Finding the biaxial strain in the (001) plane that gives Ni3RuSiGe3 (Pm) a chosen density of states near the Fermi level

What biaxial strain in the (001) plane brings the density of states near the Fermi level of Ni3RuSiGe3 (Pm) to 0.275 states/eV per atom? We accept anything within 0.003 states/eV per atom and find it with PBE calculations in SIESTA. The settings we can run are -2.4, -1.2, 0, +1.2 and +2.4 %, and those are the only ones available to us.

The first run is at 0 %, and it gives 0.303 states/eV per atom. The result is too high, and we need a second point to know which way to move. At −2.4 % we get 0.276 states/eV per atom. That is within the tolerance of the target, so the search ends here.